**Finding the biaxial strain in the (001) plane that gives BaTiO3 (P4mm) a target minimum direct gap**

Question: at which biaxial strain in the (001) plane does the minimum direct gap of BaTiO3 (P4mm) come to 2.494 eV, within 0.010 eV? I answer it with RPBE calculations in SIESTA 5.4.2. Runs are possible at -3.6, -2.4, -1.2 and 0 % only.

First run, at 0 %: 2.395 eV.
I started at one end of the available settings and the value was too low. Every remaining setting lies on one side. With -2.4 % the value is 2.609 eV.
From a straight line through the last two runs: about -1.1 %. Next run at -1.2 %, the closest I can use. Result: 2.501 eV.
This result is within the tolerance, so no further runs are needed.

All runs described above are listed below in the order I made them.

```json
[
  {"strain (%)": 0, "minimum direct gap (eV)": 2.395},
  {"strain (%)": -2.4, "minimum direct gap (eV)": 2.609},
  {"strain (%)": -1.2, "minimum direct gap (eV)": 2.501}
]
```